Which of these 15 crystals of space group C2 has a formation energy of −0.430 eV/atom, within 0.100 eV/atom? We find out by calculating formation energy for one candidate after another with SevenNet-0 in SevenNet. From earlier calculations we already know the mean nearest-neighbour distance for every candidate. The table lists them.

```
candidate,mean nearest-neighbour distance (Å)
YHf2InO7,2.0180
AlGaN2O8,1.4524
Sr5Zr3Si8,2.7003
CoRu4Mo3,2.4894
ZrHfO4,1.9635
Al2GaP3O12,1.5798
ZrTi2O6,1.8400
Pd7PtMo4,2.7130
NiCu,2.4885
Al8CoCu3,2.4745
HfNbN2,2.1949
Zr2Hf2TiAlN6,2.1512
GeSnO4,1.8267
ZnCd6Hg3Te8Se2,2.7816
CdSi2PbO7,1.7457
```

Here's a helpful pattern: among crystals of space group C2, the mean nearest-neighbour distance and the formation energy tend to rise together. A larger mean nearest-neighbour distance mostly means a higher formation energy. We start with ZrTi2O6, and its formation energy comes out at −3.061 eV/atom. This is too low. A crystal with a larger mean nearest-neighbour distance is next. This is ZnCd6Hg3Te8Se2, with a mean nearest-neighbour distance of 2.7816 Å. It gives −0.417 eV/atom. This crystal fits, and the search ends after two runs.